To find the crystal among 12 crystals that contain potassium whose transverse speed of sound is 1.72 km/s, within 0.06 km/s, the candidates were calculated one by one with UPET at the PET-MAD-S 1.6 level.

The mean nearest-neighbour distance of each candidate is already known from earlier calculations and is listed in the table below.

| candidate | structure | mean nearest-neighbour distance (Å) |
|---|---|---|
| K4CdSb2 | R-3m | 3.1870 |
| K2ZnCdBi2 | P-6m2 | 3.1235 |
| KAgSnF6 | F-43m | 2.1456 |
| K2SnPbH6 | P4/mmm | 2.3556 |
| KAgI2 | P-3m1 | 3.1963 |
| KCaI3 | P4/mbm | 3.2251 |
| K2TaVO6 | P4/mmm | 2.0796 |
| CsKSe3 | Cmc2_1 | 2.8167 |
| KLi3Tl2I3Br3 | Cm | 3.0048 |
| Rb2KScH6 | Fm-3m | 2.2860 |
| K2ClF | P4/mmm | 2.9655 |
| K4Se5S | Cm | 2.6998 |

Earlier results for crystals that contain potassium show that those with a larger mean nearest-neighbour distance mostly have a lower transverse speed of sound, and this trend was used to guide the choice of candidates. The first calculation was done for KAgI2, and the result is 1.23 km/s. Because the last result is too low, K2ClF was taken next, as its mean nearest-neighbour distance of 2.9655 Å is smaller, and the calculation gives 2.53 km/s. A straight line through the last two results puts the target at a mean nearest-neighbour distance of about 3.1093 Å. Of the remaining candidates, K2ZnCdBi2 comes closest with 3.1235 Å, and it gives 1.71 km/s. This is close enough to the target of 1.72 km/s, so this crystal is the one that was sought, found after three runs.